Target: formation energy of MgZnO2 (Pm) equal to -1.70 eV/atom, tolerance 0.04 eV/atom. Variable: share of Mg replaced by Cd. Method: PBE. Program: VASP. Runs are available only at the following settings: 0, 33.3, 66.7 and 100 %.

Starting at 100 %, the result is -1.11 eV/atom. Run 1 was made at an extreme setting, and its result was too high. The search therefore continues on one side only, with 66.7 %. Result: -1.37 eV/atom. Assuming a linear dependence between the last two runs gives 24 %. The closest setting available, 33.3 %, yields -1.69 eV/atom. This value lies within the tolerance around the target of -1.70 eV/atom, so the search stops here.